Searching crystals of space group P-42_1m that contain oxygen for a target elastic constant C44

We sought to identify which of 9 crystals of space group P-42_1m that contain oxygen has an elastic constant C44 of 19.9 GPa, to within 3.0 GPa, by calculating the elastic constant C44 of one candidate at a time with SevenNet-0 in SevenNet.

The table below gives the volume per atom of every candidate as known from previous calculations.

<table>
<tr><th>candidate</th><th>volume per atom (Å³)</th></tr>
<tr><td>HfGeO4</td><td>11.2</td></tr>
<tr><td>TiSiO4</td><td>9.3</td></tr>
<tr><td>MgBi2O6</td><td>13.8</td></tr>
<tr><td>Y2Si3As4O3</td><td>20.6</td></tr>
<tr><td>MgSb2O6</td><td>12.0</td></tr>
<tr><td>MgAs2O6</td><td>10.2</td></tr>
<tr><td>PtIrO4</td><td>11.2</td></tr>
<tr><td>Y2Si3P4O3</td><td>18.4</td></tr>
<tr><td>TiRuO4</td><td>10.9</td></tr>
</table>

Earlier data for crystals of space group P-42_1m that contain oxygen suggest that the volume per atom and the elastic constant C44 vary in opposite directions: where the volume per atom is larger, the elastic constant C44 is mostly lower. The choice of candidates followed this pattern.

Y2Si3P4O3 was calculated first, with an elastic constant C44 of 29.8 GPa. The result lies above the target. The next candidate, Y2Si3As4O3, has a larger volume per atom (20.6 Å³) and gave 18.5 GPa. This crystal thus satisfies the target of 19.9 GPa and concludes the search.